## Finding the strain along [110] under uniaxial stress that gives ZnTe (zinc blende) the wanted density

The question is at which strain along [110] under uniaxial stress the density of ZnTe (zinc blende) reaches 5.71 g/cm³, within 0.01 g/cm³. I answered it with PBEsol calculations in Quantum ESPRESSO. Any run would have to use one of -2.4, -1.2, 0, +1.2 and +2.4 %.

At +2.4 %, the first result is 5.68 g/cm³.

Right now the value is too low. Since stretching a crystal usually lowers its density, I moved to +1.2 %. The value there is 5.71 g/cm³. That is close enough to the target of 5.71 g/cm³, and I stopped there.